We want to find the strain along [1-100] under uniaxial stress at which Cs3BiSbBr9 (P3m1) has a volume per atom of 41.11 Å³, give or take 0.04 Å³. To find it, we run PBE calculations in VASP. The available settings are limited to -2.4, -1.2, 0, +1.2 and +2.4 %.

The first run, at -1.2 %, gives 41.29 Å³.

Our current value is too high, and stretching a crystal usually gives it more volume. The search therefore moves to -2.4 %, which gives 41.09 Å³. The result falls within the tolerance, so the search is finished after two runs.